### A search of crystals of space group P-3m1 for a specified minimum direct gap

Among 8 crystals of space group P-3m1, one is sought whose minimum direct gap equals 3.93 eV within 0.09 eV. The candidates are calculated one after the other with BLYP in SIESTA 5.4.2. The crystal structures had been relaxed with PBEsol before these calculations. The mean atomic mass is known for every candidate and is given in the following table.

| candidate | mean atomic mass (u) |
|---|---|
| Mg2GeO4 | 26.46 |
| SrNb2Pb3O9 | 69.27 |
| Ba3SrNb2O9 | 55.29 |
| Mg2SiO4 | 20.10 |
| SrCa3Nb2O9 | 35.84 |
| Mg2SnO4 | 33.05 |
| Mg2TiO4 | 22.92 |
| SrNb2Sn3O9 | 51.57 |

The choice is guided by earlier results for crystals of space group P-3m1: where the mean atomic mass is higher, the minimum direct gap mostly takes a smaller value.

Starting with Mg2TiO4, the calculated minimum direct gap is 4.56 eV. To lower the result, the search moves to a higher mean atomic mass: Mg2SnO4, with 33.05 u, gives 2.22 eV. The last two results suggest, by a linear estimate, a mean atomic mass of about 25.65 u. Mg2GeO4 is closest among those left, at 26.46 u. It yields 3.58 eV. The search therefore ends without a match. On the evidence of the results so far and the rule that guided the search, the wanted crystal should have a mean atomic mass between 22.92 u and 26.46 u, yet none of the untried candidates falls within that interval. The closest value obtained was that of Mg2GeO4, at 3.58 eV.